The question was at which share of Ga replaced by Al GaSb (zinc blende) would have a transverse speed of sound of 2.471 km/s, to within 0.020 km/s. Calculations with PBEsol in GPAW 26.7.0 were used to answer it. We were able to run the calculations at 0, 25, 50, 75 and 100 % and at no other settings.

I started at 0 %, which gave 2.308 km/s.

Since the first run had been at the end of the available settings and its value was too low, the remaining candidates all lay on one side. Running 50 % next gave 2.485 km/s.

This was close enough to 2.471 km/s: 50 % gave 2.485 km/s, and the search was finished after two runs.

By interpolating between the runs, I estimated that exactly 2.471 km/s would be reached at about 46.0 %.